# Finding the biaxial strain in the (001) plane that gives MgZnO2 (Pm) the wanted volume per atom

At which biaxial strain in the (001) plane does the volume per atom of MgZnO2 (Pm) reach 12.18 Å³, within 0.01 Å³? I ran PBE calculations in VASP to find out. Calculations were possible at -2.25, -1.5, -0.75 and 0 %, and at no other settings.

First run at 0 %: 12.28 Å³. Stretching a crystal usually gives it more volume. Given that the value is too high, -1.5 % is the sensible next setting, and it gives 12.10 Å³. A straight line through the last two runs reaches the target at about -0.83 %. The nearest available setting is -0.75 %, which gives 12.19 Å³. Close enough to the target of 12.18 Å³. Done after three runs.